**Locating a crystal of specified ionisation energy among films that contain arsenic**

Among 13 films that contain arsenic, one is sought whose ionisation energy lies within 0.03 eV of 4.82 eV. The ionisation energy is obtained candidate by candidate from PBEsol calculations in Quantum ESPRESSO. The band gap of each candidate is known from earlier calculations and is listed below.

| candidate | crystal structure | film | band gap (eV) |
|---|---|---|---|
| Mg2AsI(11-20) | P3m1 | 8.2 Å | 1.22 |
| AlTlAsP(11-20) | P3m1 | 8.2 Å | 1.15 |
| Al2B2SbAs3(010) | Cm | 9.3 Å | 0.40 |
| NaAsClF5(001) | – | 8 Å, Cl at the surface | 3.63 |
| Ga2AsN(110) | C2/m | 3.4 Å | 0.37 |
| Al3GaIn2As3P3(010) | Cm | 12.1 Å | 1.06 |
| Ga3SbAsP(010) | Imm2 | 8.1 Å | 0.58 |
| Ga3AsP2(010) | Cm | 17.5 Å | 0.90 |
| Ga3As2N(100) | Imm2 | 7.5 Å | 1.29 |
| Al2AsP(11-20) | R3m | 13.8 Å | 0.80 |
| Al2SbAs(11-20) | P3m1 | 8.4 Å | 1.28 |
| CdSiAs2(11-20) | R3m | 4.1 Å | 1.08 |
| Ga5InAs6(10-10) | P31m | 12.1 Å | 1.12 |

The choice is guided by earlier results for films that contain arsenic, in which a larger band gap is mostly accompanied by a higher ionisation energy.

For NaAsClF5(001), the first candidate, the ionisation energy comes out at 8.14 eV.

With the result above the target, Al2B2SbAs3(010) follows, having a band gap of 0.40 eV, which is smaller. Its result is 4.86 eV.

A straight line through the last two results puts the target at a band gap of about 0.36 eV. Of the candidates left, Ga2AsN(110) comes nearest (0.37 eV), and it gives 4.62 eV.

The search ended without a match. On the results so far and the rule that guided the search, the wanted crystal should have a band gap between 0.37 eV and 0.40 eV, but none of the untried candidates falls within that range. The closest result was that of Al2B2SbAs3(010), at 4.86 eV.